Among 9 crystals of three elements, we seek one whose effective electron mass is 0.321 mₑ, within 0.010 mₑ. Calculations with revPBE in FLEUR check the candidates one at a time. The atom positions and cell shapes come from an earlier relaxation with PBEsol.

The minimum direct gap of every candidate is already known from earlier calculations. Here they are.

```
candidate  structure  minimum direct gap (eV)
Sc3GaN4         C2/m                    1.349
Sc3InN4         C2/m                    1.476
Al4Sb3As       I-42m                    1.139
CsNaF2        P4/mmm                    4.516
CsTlF2        P4/mmm                    3.539
ZnCdTe2         P3m1                    0.991
Mg4HfN4        P-43m                    2.819
Al2AsP           R3m                    2.303
Mg3Sn2O5      I4/mmm                    1.326
```

A rule of thumb guides the next pick. In earlier results for crystals of three elements, those with a larger minimum direct gap mostly have a larger effective electron mass.

For CsNaF2, the first candidate, the effective electron mass is 0.538 mₑ. That is too high. So the next crystal should have a smaller minimum direct gap. We pick Mg4HfN4, with 2.819 eV. It gives 0.384 mₑ. Draw a straight line through the last two points. It reaches the target at a minimum direct gap of roughly 2.125 eV. Al2AsP, at 2.303 eV, is the closest match left. It gives 0.324 mₑ. That matches the target of 0.321 mₑ. The search ends here, after three runs.